### The band gap of crystals of two elements and a search for a chosen value

My aim was to find a crystal among 13 crystals of two elements with a band gap of 3.1 eV, allowing a deviation of 0.2 eV. Each candidate was calculated separately with r2SCAN in VASP. The atomic positions and cell shapes come from a relaxation that I had done before with HSE06+D3.

The candidates and their known mean atomic mass are given in the following table.

| candidate | mean atomic mass (u) |
|---|---|
| AsSe2 (C2) | 78 |
| InBr3 (C2/m) | 89 |
| CO2 (Pnma) | 15 |
| N2O (Pnma) | 15 |
| WS2 (R3m) | 83 |
| Te2C (Pbcn) | 89 |
| As2Se3 (C2/m) | 77 |
| CO2 (rutile) | 15 |
| CO2 (Pbcn) | 15 |
| SO2 (Aea2) | 21 |
| Al2Se5 (C2/m) | 64 |
| CO2 (Cmce) | 15 |
| CF4 (C2/c) | 18 |

I chose the next candidate based on earlier results for crystals of two elements, where a higher mean atomic mass usually comes with a smaller band gap. The first candidate I calculated was N2O, and its band gap came out as 6.4 eV. This was too high, so I chose a crystal with a higher mean atomic mass next: Al2Se5, whose mean atomic mass is 64 u. It gave 1.6 eV. To bring the result up, I went to SO2, which has a lower mean atomic mass (21 u). Its result was 3.2 eV. That meets the target of 3.1 eV within the tolerance, so this is the crystal I wanted, found after three runs.